Log: mean nearest-neighbour distance of BaAlGe (P-6m2) as a function of biaxial strain in the (0001) plane

Using PBE+D3(BJ) in Quantum ESPRESSO, I vary the biaxial strain in the (0001) plane until the mean nearest-neighbour distance of BaAlGe (P-6m2) is 2.9040 Å to within 0.0020 Å. Runs are possible at 0, +0.75, +1.5 and +2.25 % and at no other setting.

Run 1 at +1.5 %: 2.8891 Å.

Result is too low. From physics, stretching a crystal usually moves its atoms apart. Next I ran +2.25 %, and it gave 2.9034 Å.

Close enough to 2.9040 Å. Search done.